Screening films that contain aluminium by electron affinity

This report follows a search among 10 films that contain aluminium. The target is an electron affinity of 4.7 eV within 0.1 eV, and we calculate each candidate with AM05 in SIESTA. Before these calculations, PBEsol relaxes all crystal structures. The table shows the band gap of every candidate, taken from earlier calculations.

| candidate | crystal structure | film | band gap (eV) |
|---|---|---|---|
| Al2O3(11-20) | R3m | 9.0 Å | 3.34 |
| AlAs(10-10) | wurtzite | 10.4 Å | 1.58 |
| Al2GaIn2As5(11-20) | R3m | 8.3 Å | 1.16 |
| AlP(10-10) | wurtzite | 10.0 Å | 1.76 |
| LiAlH4(110) | P-43m | 5.7 Å | 4.53 |
| Al3GaO6(0001) | – | 9 Å, Ga at the surface | 4.09 |
| Al2GaP2N(100) | Imm2 | 5.4 Å | 0.17 |
| AlSb(10-10) | wurtzite | 15.0 Å | 1.02 |
| Ga3AlN4(11-20) | P3m1 | 6.3 Å | 2.16 |
| AlGaInSb3(100) | Imm2 | 8.9 Å | 0.74 |

Among films that contain aluminium, a larger band gap mostly goes with a smaller electron affinity, according to earlier results. The search uses this to pick candidates.

The first candidate is Al2GaIn2As5(11-20), and its electron affinity comes out at 3.8 eV. Too low. We therefore turn to Al2GaP2N(100), whose band gap is smaller at 0.17 eV, and obtain 4.7 eV. The result identifies this crystal as the one sought, which completes the search.